Here's the question. At what pressure does the density of CoNi4Si10 (R-3m) reach 5.03 g/cm³, within 0.01 g/cm³? We answer it with PBEsol calculations in VASP 6.6.1. The choices are 0, 3, 6 and 9 GPa. Those are the only settings we can run.

First run: 0 GPa. Result: 4.95 g/cm³. Our value is too low. Because pressure raises the density, the next step is 3 GPa. It gives 5.03 g/cm³. That is inside the tolerance. We end the search after two runs.